Which of 12 crystals that contain nitrogen has a density of 6.531 g/cm³, within 0.400 g/cm³? To answer this, we run PET-MAD-S 1.6 calculations in UPET, one candidate at a time.

Before the search, we collect the known mean atomic mass of every candidate in a table.

| candidate | structure | mean atomic mass (u) |
|---|---|---|
| CuAsN2 | C2 | 42 |
| NaLiH4N2 | Fdd2 | 8 |
| InB3N4 | P-43m | 25 |
| Sc3AlN4 | Pm-3m | 27 |
| NbVN2 | P-6 | 43 |
| GeSn2N4 | P2_1/m | 52 |
| ZrMo3N4 | P-3m1 | 54 |
| SiN | Pnnm | 21 |
| YScBN3 | P3m1 | 31 |
| Al5GaIn2N8 | P3m1 | 34 |
| HfW2N3 | P-3m1 | 98 |
| Hf2CN | R-3m | 96 |

The choice follows a trend from earlier results. In crystals that contain nitrogen, the density is mostly higher when the mean atomic mass is higher.

Our first calculation treats SiN and gives a density of 2.805 g/cm³. To raise the result, we look for a crystal with a higher mean atomic mass. NbVN2, at 43 u, gives 6.767 g/cm³. The result falls within the tolerance, so this is the crystal the search is after.